A target minimum direct gap among crystals that contain chlorine

Which of 14 crystals that contain chlorine has a minimum direct gap of 4.429 eV, within 0.200 eV? We calculate the minimum direct gap for one candidate at a time with GLLB-SC in GPAW 26.7.0. The structures were relaxed beforehand with PBE+D3(BJ).

The table gives the known mean atomic mass of each candidate.

| candidate | structure | mean atomic mass (u) |
|---|---|---|
| TaSbCl8 | Cmmm | 59 |
| MgCl2 | fluorite | 32 |
| ZrHfCl4F4 | P2 | 49 |
| MgCdBr2Cl2 | Cm | 61 |
| CdHgCl4 | C2/m | 76 |
| InCuCl4 | P2/m | 53 |
| MgCdCl4 | C2/m | 46 |
| BiSeCl | Pnma | 108 |
| GaTeCl | Pnnm | 78 |
| BiSbSe2Cl2 | P2_1/m | 93 |
| KNbCl6 | F-43m | 43 |
| HfCl4 | P2/c | 64 |
| Cd2BrCl3 | P3m1 | 69 |
| MgCdCl4 | P2/c | 46 |

Earlier results for crystals that contain chlorine link the two properties: a higher mean atomic mass usually means a smaller minimum direct gap. We use this to choose.

The first candidate is MgCl2. Its minimum direct gap comes out as 6.899 eV. Since the value is too high, the next candidate has a higher mean atomic mass. That is MgCdBr2Cl2, with 61 u. Its result is 5.636 eV. With a straight line through the last two results, we expect the target near a mean atomic mass of 89 u. We take BiSbSe2Cl2 (93 u) and get 2.573 eV. Assuming a straight line through the last two results, the target lies at a mean atomic mass of about 74 u. We pick CdHgCl4, whose mean atomic mass of 76 u is closest, and get 4.367 eV. This crystal fits. No further candidate is needed.